My aim was to find the pressure for which the lattice parameter c of Li5BrCl4 (I4/mmm) comes to 23.6537 Å with an accuracy of 0.1000 Å. I did this with r2SCAN+rVV10 in the unnamed code. My calculations are limited to the settings 0, 4, 8, 12 and 16 GPa.

I started at 0 GPa and got 25.7531 Å.

The value so far was too high. Since pressure usually shortens the lattice parameters, I moved to 4 GPa, which gave 24.9666 Å.

I drew a straight line through my last two results, which crosses the target near 10.7 GPa. The nearest setting available was 12 GPa, giving 23.9777 Å.

The straight line through the two most recent points meets the target at about 14.6 GPa, so I chose 16 GPa as the nearest possible setting. This gave 23.6214 Å.

Since this lies within the tolerance, I took it as the final result and stopped.

Here are all the runs described above, in the order in which I carried them out.

```
pressure (GPa),c (Å)
0,25.7531
4,24.9666
12,23.9777
16,23.6214
```